Among 8 crystals of space group Amm2, we are looking for a Fermi velocity of 4.409 ×10⁵ m/s, within 0.060 ×10⁵ m/s, calculating one candidate after another with PBE+D3(BJ) in GPAW. For the geometry, we relied on structures relaxed earlier with PBEsol. Below is the mean atomic mass for every candidate, known before the search starts.

| candidate | mean atomic mass (u) |
|---|---|
| Ca2GaSn | 67.15 |
| Ca2CdSb | 78.58 |
| Ca2GaSb | 67.91 |
| Ca2GaPb | 89.27 |
| Ca2SnSb | 80.16 |
| Ca2AlSb | 57.22 |
| AlInBi2 | 139.94 |
| Ca2InSb | 79.18 |

Previous calculations on crystals of space group Amm2 show a pattern: where the mean atomic mass is higher, the Fermi velocity is mostly higher as well. This steers our choice.

Starting with Ca2InSb, we get a Fermi velocity of 3.642 ×10⁵ m/s. Too low. Going to a higher mean atomic mass, we tried Ca2GaPb (89.27 u) and got 4.404 ×10⁵ m/s. This crystal meets the target of 4.409 ×10⁵ m/s, which completes the search.